### Matching a set elastic constant C11 among crystals that contain gallium

The task is to find, among 10 crystals that contain gallium, one whose elastic constant C11 is 136 GPa within 8 GPa. Calculations use SevenNet-l3i5 in SevenNet 0.13.0, one crystal at a time.

The formation energy of each candidate, known from earlier calculations:

| candidate | formation energy (eV/atom) |
|---|---|
| Ga7As5N2 (R3m) | -0.1443 |
| GaNiCuPd (F-43m) | -0.3272 |
| Al4GaSb3P2 (R3m) | -0.2868 |
| ScGa3Cu4O8 (P-3m1) | -1.5753 |
| GaInSb2 (R-3m) | 0.0136 |
| GaInBi2O6 (P-3m1) | -1.0676 |
| GaCuSO (P3m1) | -0.6987 |
| Sc2GaInO6 (P-6m2) | -2.5318 |
| LaGa3B4O12 (R32) | -2.3664 |
| Ga2In3Sb3As2 (R3m) | -0.1308 |

Guide for crystals that contain gallium, from earlier results: a higher formation energy mostly comes with a lower elastic constant C11.

Calculated first, Sc2GaInO6 has an elastic constant C11 of 252 GPa.

Too high. Next comes GaInBi2O6, with a higher formation energy of -1.0676 eV/atom, giving 52 GPa.

Joining the last two results by a straight line points to a formation energy of about -1.6826 eV/atom. Among the rest, ScGa3Cu4O8, at -1.5753 eV/atom, is closest. Its result is 201 GPa.

No match found. The expected formation energy runs from -1.5753 eV/atom to -1.0676 eV/atom, based on the results so far and the search rule. No untried candidate lies in this interval. The nearest result was that of ScGa3Cu4O8, at 201 GPa.